# Identifying a crystal with the target Debye temperature among crystals that contain tellurium

Among 16 crystals that contain tellurium, we look for one with a Debye temperature of 110.7 K within 6.0 K, calculating candidates one at a time with MACE-MPA-0 in MACE. Values of volume per atom for all candidates, taken from earlier calculations, are as follows.

| candidate | structure | volume per atom (Å³) |
|---|---|---|
| Zn5Te2SeS2 | R3m | 24.71 |
| Mg3HgTe2S2 | P3m1 | 29.36 |
| Li2HgSiTeSe3 | Cc | 26.80 |
| La4InTe3 | I4/mmm | 34.48 |
| PtSn3Te8 | P-3m1 | 29.82 |
| ZnPbTe2 | R-3m | 29.19 |
| TiSn3Te4S4 | C2/m | 28.46 |
| CdTe | NiAs type | 29.05 |
| Mn2TeSe | P4/mmm | 22.09 |
| Zn6TeSO4 | Cm | 15.47 |
| TiNbTe2Se2 | Pm | 27.24 |
| LaTeO | Cmce | 23.32 |
| BiSb3Te4Se2 | Cm | 33.47 |
| Zn6TeSe3S2 | P3m1 | 23.48 |
| Ta3SnTe6 | P6_3/mcm | 29.65 |
| TlAgTe | P-6m2 | 31.89 |

Earlier results for crystals that contain tellurium show that those with a larger volume per atom mostly have a lower Debye temperature, which guides the choice. The search begins with TiNbTe2Se2, with a Debye temperature of 177.7 K. Being too high, the result calls for a larger volume per atom. TlAgTe, with 31.89 Å³, gives 113.5 K. This result is within tolerance of the target, so this is the crystal sought.